A search was made for the strain along [001] under uniaxial stress that brought the volume per atom of Si5GeSn2 (Cm) to 24.484 Å³, within 0.010 Å³, using calculations with PBE in CP2K 2026.2. Runs were possible only at the following settings: 0, +0.8, +1.6 and +2.4 %.

The search began at 0 %, where the result was 24.388 Å³. The current value was too low, and because stretching a crystal usually gives it more volume, the search turned to the side this implied. At +0.8 % the result was 24.478 Å³. This met the target of 24.484 Å³ within the tolerance, and no further runs were made.